The volume per atom of NaLiTaNbO6 (R3) should come to 11.34 Å³, within 0.02 Å³. The question is which biaxial strain in the (0001) plane achieves this. Runs with vdW-DF-cx in SIESTA 5.4.2 are used to find out. Only -0.75, 0, +0.75 and +1.5 % can be used. Other settings are not available for runs.

First run: at 0 %, the value is 11.45 Å³. The value so far is too high. It is known that stretching a crystal usually gives it more volume. The next setting is therefore -0.75 %. It gives 11.33 Å³. This lies within the tolerance. The search took two runs. By interpolation, the setting for exactly 11.34 Å³ is about -0.688 %.